For ZrHfO4 (P4/mmm), the pressure is sought at which the density comes to 8.45 g/cm³, with a tolerance of 0.01 g/cm³. The runs are PBE calculations performed in VASP. Calculations can be carried out only at 0, 2, 4 and 8 GPa.

The search begins at 0 GPa, where the value is 8.38 g/cm³. The current value is too low. It is known that pressure raises the density. The search therefore moves to 4 GPa, which yields 8.51 g/cm³. Linear estimation from the last two results places the target near 2.2 GPa. The closest setting available is 2 GPa, where the value is 8.45 g/cm³. This value meets the target of 8.45 g/cm³ within the tolerance, and no further run is needed.